How the Debye temperature of HgS (zinc blende) depends on share of S replaced by Se: status of the search

I am looking for the share of S replaced by Se at which the Debye temperature of HgS (zinc blende) comes to 158.5 K (within 1.0 K), using PBEsol in VASP. My runs are restricted to 0, 25, 50, 75 and 100 %.

I started at 75 %, which gives 148.9 K.

The value is too low so far. With only one point the direction is unknown, so next I calculated at 50 % and got 152.2 K.

Fitting a line to the last two runs puts the target at about 2 %, so I went to 0 % as the nearest setting. It gives 165.8 K.

The linear estimate from the last two runs is about 27 %. At 25 %, the nearest setting I can use, the result is 157.9 K.

Since this is within the tolerance, no further runs were needed.